At which biaxial strain in the (001) plane does the strain normal to the plane of CdZnS2 (P-4m2) reach −1.47 %, within 0.30 %? This question is answered by calculations with SCAN in GPAW 26.7.0. Calculations can be carried out only at the following settings: -2.4, -1.2, +1.2 and +2.4 %.

The run at −1.2 % serves as a starting point and gives 1.54 %. The value obtained so far is too high. Since a crystal that is stretched in a plane usually gets thinner across it, the next run uses +1.2 %, which gives −1.56 %. The result falls within the tolerance, and the search stops after two runs. By interpolation, the setting giving exactly −1.47 % is about +1.13 %.